**Finding the pressure that gives ScInN2 (R-3m) a chosen mean nearest-neighbour distance**

Calculations with PBE in the unnamed plane-wave code determine the pressure that brings the mean nearest-neighbour distance of ScInN2 (R-3m) to 2.2745 Å within 0.0020 Å. Only the settings 0, 2, 4, 6 and 8 GPa are available for runs.

First run at 6 GPa gives 2.2621 Å.
The result is too low, and pressure usually brings the atoms closer together. The search therefore continues with 4 GPa, giving 2.2695 Å.
The last two runs, joined by a straight line, put the target near 2.6 GPa. At 2 GPa, the closest setting available: 2.2773 Å.
The available settings cannot reach 2.2745 Å within tolerance. It falls between the results for the neighbours 2 GPa and 4 GPa, of which 2 GPa is nearer at 2.2773 Å. Linear interpolation suggests a setting of about 2.7 GPa.